We search 13 crystals that contain aluminium for one with a Drude plasma energy of 4.889 eV, give or take 0.100 eV, running r2SCAN in the unnamed plane-wave code for one candidate at a time.

The table lists the Fermi velocity of every candidate, taken from earlier calculations.

| candidate | structure | mean Fermi velocity (×10⁵ m/s) |
|---|---|---|
| AlCu2Pt | Heusler | 10.8 |
| TiAlCoCu | P4mm | 3.0 |
| AlCuRh2 | Pmm2 | 4.8 |
| TiAl | I4_1/amd | 3.4 |
| Al2Mo | P4/mmm | 4.4 |
| AlWAsC | P3m1 | 6.4 |
| TiAl2Rh | P4/mmm | 4.0 |
| AlWMoC | P3m1 | 3.5 |
| AlRu2W | Heusler | 2.5 |
| Ti2AlMo | Heusler | 3.3 |
| Ti2AlPt | P3m1 | 2.7 |
| Al2NiRu | Heusler | 4.4 |
| Al2NiCu | Heusler | 10.6 |

Within crystals that contain aluminium, earlier results show that a higher Fermi velocity mostly means a higher Drude plasma energy. The search relies on this rule for these crystals only. We begin the search at Al2NiCu, which yields 7.261 eV. Since the value is too high, we try AlWAsC, which has a lower Fermi velocity (6.4 ×10⁵ m/s). Result: 6.340 eV. That is too high, so we move to a crystal with a lower Fermi velocity: TiAl2Rh, at 4.0 ×10⁵ m/s. It gives 4.950 eV. That settles it. This crystal is the one sought, found after three runs.